## Picking a crystal from films that contain aluminium by its minimum direct gap

This page records a search among 13 films that contain aluminium for a minimum direct gap of 1.710 eV (tolerance 0.100 eV). Calculations were done one by one with r2SCAN in VASP. From earlier calculations I have the mean nearest-neighbour distance for every candidate:

```json
[
  {"candidate": "AlInO3(11-20)", "crystal structure": "R3m", "film": "11.4 Å", "mean nearest-neighbour distance (Å)": 1.8946},
  {"candidate": "Al3Ga2Sb4P(11-20)", "crystal structure": "R3m", "film": "8.5 Å", "mean nearest-neighbour distance (Å)": 2.5559},
  {"candidate": "AlIn2SbAs2(010)", "crystal structure": "Imm2", "film": "6.4 Å", "mean nearest-neighbour distance (Å)": 2.6111},
  {"candidate": "AlGaInN3(100)", "crystal structure": "P2_1", "film": "9.8 Å", "mean nearest-neighbour distance (Å)": 1.9054},
  {"candidate": "Al2Si2O7(001)", "crystal structure": "C2/c", "film": "4.4 Å", "mean nearest-neighbour distance (Å)": 1.6216},
  {"candidate": "AlInP2(100)", "crystal structure": "P-4m2", "film": "18.0 Å", "mean nearest-neighbour distance (Å)": 2.4260},
  {"candidate": "Al2GaInSb2P2(010)", "crystal structure": "Cm", "film": "8.3 Å", "mean nearest-neighbour distance (Å)": 2.4487},
  {"candidate": "ScAlO3(11-20)", "crystal structure": "R-3", "film": "7.5 Å", "mean nearest-neighbour distance (Å)": 1.8830},
  {"candidate": "Al4SbAsP2(11-20)", "crystal structure": "R3m", "film": "6.1 Å", "mean nearest-neighbour distance (Å)": 2.3906},
  {"candidate": "Al2In3As3P2(11-20)", "crystal structure": "R3m", "film": "8.3 Å", "mean nearest-neighbour distance (Å)": 2.4517},
  {"candidate": "Al2GaSb2As(100)", "crystal structure": "Imm2", "film": "8.6 Å", "mean nearest-neighbour distance (Å)": 2.5149},
  {"candidate": "AlGaAsP(11-20)", "crystal structure": "P3m1", "film": "3.9 Å", "mean nearest-neighbour distance (Å)": 2.3266},
  {"candidate": "Al2InSb3(100)", "crystal structure": "I-4m2", "film": "8.9 Å", "mean nearest-neighbour distance (Å)": 2.6946}
]
```

Earlier results for films that contain aluminium show that those with a larger mean nearest-neighbour distance mostly have a smaller minimum direct gap. I used this to guide the choice.

I started with Al3Ga2Sb4P(11-20), which gives 1.411 eV. That is too low, so next is a crystal with a smaller mean nearest-neighbour distance: Al2In3As3P2(11-20), with 2.4517 Å. It gives 1.768 eV. That is close enough to 1.710 eV, so the search ends with this crystal.